# Finding the share of Sb replaced by As that gives BaMg2Sb2 (P-3m1) a chosen bulk modulus

The question for BaMg2Sb2 (P-3m1) is at which share of Sb replaced by As its bulk modulus reaches 41.3 GPa, within 0.5 GPa. We answer it with PBEsol calculations in VASP. We cannot choose the setting freely, because runs are possible only at 0, 25, 50, 75 and 100 %.

We start at 100 % and obtain 49.0 GPa.
Since the first run, made at the end of the range, gave a value that was too high, every setting that could lower it lies on the same side. We take 50 % next and find 43.6 GPa.
Drawing a straight line through the last two results, we expect the target near 29 %. We run the closest available setting, 25 %, and obtain 41.3 GPa.
Since this lies within the tolerance, no further runs are needed. In total the search took three runs.